The question addressed here is at which biaxial strain in the (0001) plane the volume per atom of Ni7Si4 (P-6m2) reaches 11.51 Å³, within 0.01 Å³, and calculations with MACE at the MACE-MPA-0 level are used to answer it. It should be kept in mind that the available settings are limited to -0.5, 0, +0.5 and +1 %.

The first run, at +0.5 %, gives 11.67 Å³.

The result so far was too high, and since stretching a crystal usually gives it more volume, the next run used −0.5 %, which gave 11.51 Å³.

Since this meets the target of 11.51 Å³ within the tolerance, the search ended here, having required two runs in all.